Among 9 crystals that contain gallium, the search looks for a formation energy of −0.64 eV/atom, allowing 0.02 eV/atom. Each candidate is calculated separately with r2SCAN in the unnamed plane-wave code. Earlier calculations give the mean nearest-neighbour distance of each candidate:

```
candidate           mean nearest-neighbour distance (Å)
ScGaBN3 (P3m1)                                   1.7827
Ga2In2Sb3As (Pmm2)                               2.6551
GaGeSbTe4 (I-4m2)                                2.9160
Ga2In4As3P3 (P3m1)                               2.4876
V2GaC (R3m)                                      2.1784
Al3Ga2InAs6 (Pm)                                 2.4639
Ga3SbAsP (Imm2)                                  2.4623
AlGa2In2P5 (I-4m2)                               2.4122
Al2Ga3As5 (R3m)                                  2.4544
```

Among crystals that contain gallium, a larger mean nearest-neighbour distance has mostly gone with a higher formation energy in earlier results. The search uses this as a guide. Run 1: GaGeSbTe4, with a formation energy of −0.01 eV/atom. The result exceeds the target. Next comes ScGaBN3, whose mean nearest-neighbour distance is smaller at 1.7827 Å. Result: −0.74 eV/atom. Too low. A crystal with a larger mean nearest-neighbour distance is chosen, AlGa2In2P5 (2.4122 Å), and gives −0.49 eV/atom. The value is too high. The candidate V2GaC has a smaller mean nearest-neighbour distance, 2.1784 Å, and its result is −0.60 eV/atom. Total: four runs. Expected mean nearest-neighbour distance of the wanted crystal, from the data and the guiding rule: 1.7827 Å to 2.1784 Å. No untried candidate lies within these bounds, so the search closes here. The closest result was that of V2GaC, with −0.60 eV/atom.